This section searches 9 crystals that contain lead for one with a Young's modulus of 152.81 GPa, to within 3.00 GPa. Candidates are calculated one at a time with PET-OMat-S in UPET.

Earlier calculations provide the volume per atom of each candidate, and the table below summarises them.

| candidate | structure | volume per atom (Å³) |
|---|---|---|
| Pb2Se3S | R-3m | 29.205 |
| Ge3Pb | P6_3mc | 28.662 |
| MgPbTeSe | R3m | 28.140 |
| Si3Ge2SnPb2C4 | P1 | 17.733 |
| Sc2ZnPb | P4/mmm | 21.686 |
| ZrTiPb2O6 | P4mm | 14.256 |
| TiVPb2O6 | P4/mmm | 12.376 |
| La2Sn5Pb | Pmmm | 28.422 |
| CsPbCl3 | cubic perovskite | 37.711 |

Among crystals that contain lead, earlier results show that those with a larger volume per atom mostly have a lower Young's modulus. This trend guided the choice of candidates.

The first calculation is made for CsPbCl3 and gives 24.63 GPa.

This is too low, so a crystal with a smaller volume per atom is tried next: TiVPb2O6, whose volume per atom is 12.376 Å³. It gives 151.17 GPa.

This crystal therefore meets the target of 152.81 GPa, and no further candidates need to be examined.